## Finding an entropy at 298 K match among crystals that contain oxygen

Which of 12 crystals that contain oxygen has an entropy at 298 K of 28.35 J/(K·mol of atoms), within 0.70 J/(K·mol of atoms)? Candidates are calculated one by one with r2SCAN in VASP 6.6.1. Available beforehand: mean atomic mass for every candidate.

```json
[
  {"candidate": "Si3GeO8", "structure": "Cmmm", "mean atomic mass (u)": 24},
  {"candidate": "SrAgO2", "structure": "P4/mmm", "mean atomic mass (u)": 57},
  {"candidate": "CoPdO2", "structure": "R-3m", "mean atomic mass (u)": 49},
  {"candidate": "Al3GaO6", "structure": "R3", "mean atomic mass (u)": 25},
  {"candidate": "SnO2", "structure": "Pa-3", "mean atomic mass (u)": 50},
  {"candidate": "AlInO3", "structure": "R3c", "mean atomic mass (u)": 38},
  {"candidate": "Si3SnO8", "structure": "Pmmm", "mean atomic mass (u)": 28},
  {"candidate": "TiSi3O8", "structure": "Pmmm", "mean atomic mass (u)": 22},
  {"candidate": "NbGaO4", "structure": "P2/c", "mean atomic mass (u)": 38},
  {"candidate": "Sc3GaO", "structure": "Pm-3m", "mean atomic mass (u)": 44},
  {"candidate": "SrCuO2", "structure": "P4/mmm", "mean atomic mass (u)": 46},
  {"candidate": "SrAuO2", "structure": "P4/mmm", "mean atomic mass (u)": 79}
]
```

Guide for the selection: in earlier results for crystals that contain oxygen, mean atomic masses and entropies at 298 K mostly rise together.

Run 1, SnO2: 17.46 J/(K·mol of atoms).

This lies below the target. A crystal with a higher mean atomic mass is tried next: SrAuO2, at 79 u. The result is 32.20 J/(K·mol of atoms).

This is too high, so a crystal with a lower mean atomic mass comes next: SrAgO2, whose mean atomic mass is 57 u. It gives 28.66 J/(K·mol of atoms).

This crystal meets the target within tolerance. The search stops here.